Which of 16 crystals of space group Cm has a transverse speed of sound of 2.759 km/s, within 0.100 km/s? The transverse speed of sound is calculated for one candidate at a time with PBEsol in the unnamed code. As a guide, the mean atomic mass of each candidate, already known, is listed in the following table.

\begin{tabular}{lr}
\hline
candidate & mean atomic mass (u) \\
\hline
TaAl2SbO8 & 40.4 \\
YSc4InN6 & 39.0 \\
Al3Ga2InP6 & 43.4 \\
LuY2ScO6 & 49.4 \\
Al3InSbAs3 & 67.8 \\
CrPdPt3 & 148.7 \\
Sc2AlIn2N5 & 41.7 \\
Zn2AlAgSe3S & 66.8 \\
AlInBSb3 & 86.3 \\
Al5InSbAs4P & 58.5 \\
NiPt3W & 165.6 \\
CaCu2SiSeS3 & 46.3 \\
B6PN5 & 13.8 \\
CdAg2PbTeS3 & 94.9 \\
Al6As5P & 47.3 \\
AlGaInP3 & 50.7 \\
\hline
\end{tabular}

Among crystals of space group Cm, a higher mean atomic mass has mostly gone together with a lower transverse speed of sound in earlier results. The search uses this as a guide.

Candidate 1 is NiPt3W, giving 2.472 km/s.

Since the value is too low, the next crystal should have a lower mean atomic mass. The choice is CrPdPt3, at 148.7 u, and it yields 2.437 km/s.

This runs against the rule of thumb: the result for CrPdPt3 lies further from the target. The mean atomic mass is therefore not the only thing that matters, and the search proceeds. Because the last result falls short of the target, AlInBSb3 is taken next for its lower mean atomic mass of 86.3 u. Its result is 2.454 km/s.

The value is too low, so the search turns to a lower mean atomic mass: Al3InSbAs3, at 67.8 u, gives 2.728 km/s.

That is within the tolerance, so this is the crystal the search was meant to find.